**Screening crystals that contain selenium by Debye temperature**

Candidates: 13 crystals that contain selenium. Target Debye temperature: 650.6 K, within 10.0 K. Method: PBEsol in VASP 6.6.1, one candidate at a time.

For every candidate, the mean atomic mass is already known:

```
candidate              mean atomic mass (u)
Zn3Be3TeSe3S2 (P31m)                   54.3
HgSnTeSe (Pmm2)                       131.5
GeSnTeSe (R3m)                         99.5
Ba2TeSe (P4/mmm)                      120.3
ZnCd2HgSe4 (P-4m2)                    100.8
ZnBe3Cd2Te3Se3 (P31m)                  78.1
RuSe2 (Pnnm)                           86.3
Tl2Bi2TeSe3 (Cm)                      148.9
Mg4SeO3 (Pm-3m)                        28.0
Zn3Cd3Se5S (P3m1)                      80.0
Na2In2SeS3 (Cm)                        56.3
SrMgSe2 (P4/mmm)                       67.5
AlAgTeSe (I2_12_12_1)                  85.4
```

Earlier results for crystals that contain selenium show a trend. Those with a higher mean atomic mass mostly have a lower Debye temperature. This guides the choice. Candidate one is Na2In2SeS3. Result: 307.4 K. Too low. Mg4SeO3, with a lower mean atomic mass of 28.0 u, comes next. It yields 651.6 K. This is the crystal sought. The search ends.